## Finding the biaxial strain in the (001) plane that gives YZn (CsCl type) a chosen volume per atom

The question is which biaxial strain in the (001) plane gives YZn (CsCl type) a volume per atom of 23.02 Å³, with a tolerance of 0.05 Å³. Runs with r2SCAN in the unnamed plane-wave code settle it. Our calculations admit no settings other than -2, -1, 0, +1 and +2 %.

At 0 %, the starting point, the calculation yields 22.68 Å³. The value so far is too low. Since stretching a crystal usually gives it more volume, the next run moves to +1 %, which gives 22.92 Å³. Still short of the target after a step in the right direction, we go on to +2 % and obtain 23.19 Å³. The search ends without a setting inside the tolerance. The results for +1 % and +2 %, which are adjacent, bracket the target 23.02 Å³. Of these, +1 % comes closest and gives 22.92 Å³. Interpolating linearly between them yields about +1.4 % for the target.

The runs discussed so far are summarised in the following table, in chronological order.

| strain (%) | volume per atom (Å³) |
|---|---|
| 0 | 22.68 |
| 1 | 22.92 |
| 2 | 23.19 |